The question here is which of 13 crystals that contain aluminium has an effective hole mass of 1.950 mₑ, within 0.070 mₑ. We calculate the effective hole mass one candidate at a time with PBE in VASP. The table below lists the minimum direct gap for each candidate, taken from earlier calculations.

| candidate | minimum direct gap (eV) |
|---|---|
| Sc2Al3GaN6 (P4mm) | 0.74 |
| Al2GeSnO6 (R3) | 1.96 |
| LuAl2GaS6 (R3) | 1.84 |
| Al5GaIn2N8 (P3m1) | 0.92 |
| AlGa3As3P (Amm2) | 0.69 |
| Al3BP4 (Cm) | 0.83 |
| Al2TlP3 (I-4m2) | 1.04 |
| La2ScAlO6 (R3) | 4.13 |
| Al5GaAs6 (Pmm2) | 1.41 |
| Al4As3P (P3m1) | 1.70 |
| ScAlO3 (R-3c) | 3.94 |
| AlGa2SbP2 (Cm) | 0.83 |
| Al5BN6 (P3m1) | 4.01 |

We can use a trend from earlier results: among crystals that contain aluminium, the minimum direct gap and the effective hole mass mostly rise together. So when the effective hole mass should be larger, we pick a candidate whose minimum direct gap is larger.

First up is Al2TlP3, with an effective hole mass of 0.220 mₑ. With the value below the target, Al5BN6 is tried next for its larger minimum direct gap of 4.01 eV. The result is 0.826 mₑ. As the result falls short of the target, La2ScAlO6, with a larger minimum direct gap of 4.13 eV, is calculated next and gives 1.944 mₑ. The answer is La2ScAlO6, with 1.944 mₑ, found after three runs.